For Co3Ir (Pmm2), I need the share of Co replaced by Rh that brings the lattice parameter a to 2.697 Å, within 0.006 Å. The runs use PBE in VASP. I can only run the calculation at 0, 33.3, 66.7 and 100 %.

The first run, at 33.3 %, gives 2.667 Å. Too low. One run does not show which way to go, so I try 0 %. It gives 2.610 Å. Wrong direction. I go to the other side, 66.7 %. It gives 2.698 Å. That is within the tolerance, so I stop here. Interpolating between runs, I expect exactly 2.697 Å at about 65.6 %.